Which of 15 crystals of space group C2/m has an effective electron mass of 0.540 mₑ, within 0.010 mₑ? The effective electron mass was calculated with PBEsol in VASP, one candidate at a time.

Below, each candidate is listed with its minimum direct gap as found in earlier calculations.

```
candidate,minimum direct gap (eV)
YGaN2,1.748
Y2Sc2InN5,1.212
Mg2Sb2O7,2.376
Na2ZnSnO4,1.685
Mg2ZnHg3O6,1.658
InPOF5,2.939
Lu2Pb2O7,1.164
ZnPb2O3,1.903
Lu2ScAlO6,3.813
Li2GaInO4,3.041
RbCu3S2,0.485
LaScAu2O4,2.323
GaInSe3,1.044
YSc3In2N6,0.653
Sn2SO5,2.733
```

For crystals of space group C2/m, previous calculations suggest a simple rule: where the minimum direct gap is larger, the effective electron mass is mostly larger. The next candidate is picked accordingly.

The search begins with Mg2Sb2O7, which gives 0.332 mₑ. The result lies below the target. We therefore moved to a larger minimum direct gap and tried Lu2ScAlO6 (3.813 eV), which gives 0.545 mₑ. That settles it. This crystal is the one looked for, after two runs in total.